Which of 13 crystals of space group P-62m has a maximum zone-centre phonon frequency without LO shift of 255.57 cm⁻¹, to within 8.00 cm⁻¹? To find out, the maximum zone-centre phonon frequency without LO shift is calculated for one candidate at a time with SevenNet-0 in SevenNet. Each candidate comes with a known mean atomic mass, listed here:

| candidate | mean atomic mass (u) |
|---|---|
| Ta3V7Ge6 | 83.5 |
| Hf3Co3Si2Ge | 93.5 |
| Ag4Te6CO | 102.1 |
| Zr6Ga2Ag | 88.3 |
| Ni6Si2Ge | 53.4 |
| YGaPb | 121.9 |
| CoNiMo2P2 | 61.9 |
| Zr6Ga2Pt | 98.0 |
| MgFeGe | 50.9 |
| YCdPd | 102.6 |
| LaFeGe | 89.1 |
| ZnGaAu | 110.7 |
| BaLiBi | 117.8 |

The choice is guided by what earlier results show for crystals of space group P-62m: those with a higher mean atomic mass mostly have a lower maximum zone-centre phonon frequency without LO shift.

Beginning with Zr6Ga2Pt, we obtain a maximum zone-centre phonon frequency without LO shift of 188.42 cm⁻¹.

Since the value is below the target, a crystal with a lower mean atomic mass comes next. Ta3V7Ge6, whose mean atomic mass is 83.5 u, yields 257.26 cm⁻¹.

That settles it: this is the crystal that meets the target of 255.57 cm⁻¹.